Our question: at what biaxial strain in the (001) plane does the volume per atom of Ag2PdSn (Pm) reach 18.14 Å³, within 0.03 Å³? We answer it with PBE calculations in VASP. Keep in mind that we cannot pick any setting we like. Runs exist for -2, -1, 0, +1 and +2 % and nothing else.

The first run is at 0 %. It gives 18.26 Å³.

So far the value is too high. Since stretching a crystal usually gives it more volume, the search moves to -1 %. That run gives 18.13 Å³.

That is within the tolerance, so the search ends.